# Tuning the density of Zn3SO2 (Imm2) by pressure

At which pressure does the density of Zn3SO2 (Imm2) come to 5.07 g/cm³, within 0.02 g/cm³? I settle this with PBE calculations in VASP. The protocol allows runs at 0, 3, 6 and 12 GPa and at no other settings.

I start at 0 GPa. The result is 4.93 g/cm³. The result so far is too low. Since pressure raises the density, I move to 6 GPa, which gives 5.19 g/cm³. From a straight line through the last two results, I expect the target near 3.2 GPa. At 3 GPa, the nearest setting I can use, the result is 5.07 g/cm³. This is close enough to 5.07 g/cm³, so no further run is needed.